Crystals of space group Cmcm: finding a match for a target Drude plasma energy

Out of 13 crystals of space group Cmcm, which one has a Drude plasma energy of 2.75 eV, within 0.20 eV? We calculate Drude plasma energy one candidate at a time with PBEsol in the unnamed plane-wave code. Earlier calculations give us the volume per atom for each candidate, listed here:

```
candidate  volume per atom (Å³)
BaSn                      38.10
InAg2                     18.29
LaGa                      26.50
CaSi                      23.02
LaNi                      21.68
TiGe                      15.63
NbC                       12.00
BaGe                      31.57
Ni2W                      11.99
Ag2Au                     16.78
NbP                       14.93
YSi                       21.06
ScGe                      18.57
```

For crystals of space group Cmcm, a larger volume per atom has mostly gone with a lower Drude plasma energy in earlier results, so that's a useful guide here. We begin with LaNi and get a Drude plasma energy of 4.60 eV. Since the result is above the target, we pick LaGa with its larger volume per atom of 26.50 Å³. That gives 2.59 eV. This crystal fits, and the search ends after two runs.